# Selecting from films with (11-20) faces that contain chlorine by ionisation energy

The task is to find which of 10 films with (11-20) faces that contain chlorine has an ionisation energy of 5.45 eV, within 0.07 eV. The ionisation energy is calculated for one candidate at a time, with PBE in VASP. The table shows the band gap for each candidate. These values were obtained in earlier calculations.

| candidate | crystal structure | film | band gap (eV) |
|---|---|---|---|
| RbLaCl4(11-20) | R-3m | 10.2 Å | 3.92 |
| CsMgHCl2(11-20) | – | 7 Å, H at the surface | 4.17 |
| LiCl(11-20) | wurtzite | 13.7 Å | 5.87 |
| Mg2PCl(11-20) | P3m1 | 9.9 Å | 1.50 |
| Li4BrCl3(11-20) | R-3m | 3.7 Å | 4.94 |
| Cd2AsCl(11-20) | P3m1 | 4.5 Å | 1.74 |
| CsMgCl3(11-20) | P6_3/mmc | 14.9 Å | 4.69 |
| CaCdAsCl(11-20) | P-6m2 | 7.0 Å | 1.66 |
| Na3Ag2Cl5(11-20) | R-3m | 4.0 Å | 3.04 |
| SrPbCl4(11-20) | – | 8 Å, Pb at the surface | 3.49 |

Within films with (11-20) faces that contain chlorine, the ionisation energy is mostly higher where the band gap is larger. This rule from earlier results directs the search.

The search starts with Li4BrCl3(11-20). The result is 6.86 eV. The result is too high. So the search turns to a smaller band gap. The choice is Na3Ag2Cl5(11-20), at 3.04 eV. Its result is 6.20 eV. This result is too high. A crystal with a smaller band gap is therefore next. This is CaCdAsCl(11-20), with a band gap of 1.66 eV. It gives 4.50 eV. The target is higher than this. A larger band gap is needed. Cd2AsCl(11-20), with 1.74 eV, yields 5.49 eV. The result matches the target of 5.45 eV within the tolerance. The search ends with this crystal.